## Search over biaxial strain in the (0001) plane for a target volume per atom in Na2HCl (R-3m)

The following runs, performed with MACE-MPA-0 in MACE 0.3.16, seek the biaxial strain in the (0001) plane that brings the volume per atom of Na2HCl (R-3m) to 18.24 Å³, with a tolerance of 0.03 Å³. Calculations are available only at the following settings: -2.4, -1.6, -0.8 and 0 %.

The initial setting is 0 %, and the corresponding result is 18.44 Å³. So far the result is too high. It is known that stretching a crystal usually gives it more volume. The search therefore moves to -1.6 %, which yields 18.05 Å³. From the last two runs, a linear estimate puts the target at about -0.82 %. Of the settings available, -0.8 % lies closest, and there the result is 18.25 Å³. This lies within the tolerance around the target of 18.24 Å³, and the search ends after three runs.